The question is which share of Se replaced by S gives Pt2TeSe3 (single layer) a mean nearest-neighbour distance of 2.4558 Å, allowing a deviation of 0.0040 Å. I answer it with UPET, at the PET-MAD-S 1.6+D3(BJ) level. Calculations can be done at 0, 16.7, 50, 83.3 and 100 % and at no other settings.

A first calculation at 16.7 % yields 2.5270 Å. This lies too high, but from one point I cannot tell which way the setting should move. A second run at 83.3 % gives 2.4650 Å. Drawing a straight line through the two latest results, I expect the target at roughly 93 %. The nearest setting I can use is 100 %. It gives 2.4556 Å. The result falls inside the tolerance, and I stop the search at this point.